Search over biaxial strain in the (001) plane for a target mean nearest-neighbour distance in SiGeO4 (Cmmm)

We asked at which biaxial strain in the (001) plane the mean nearest-neighbour distance of SiGeO4 (Cmmm) reaches 1.805 Å, to within 0.002 Å, and answered this with PET-OMAD-S+D3(BJ) calculations in UPET 0.3.1. Only the settings -1.5, 0, +1.5 and +3 % are accessible in these calculations.

At 0 %, the first calculation yields 1.801 Å. At this point the value is too low. It is known that stretching a crystal usually moves its atoms apart. Following this, we chose +1.5 %, which gives 1.811 Å. No available setting meets the tolerance. The results for 0 % and +1.5 %, which are neighbours, bracket the target of 1.805 Å, and of the two, 0 % comes closest with 1.801 Å. Linear interpolation puts the target at about +0.6 %.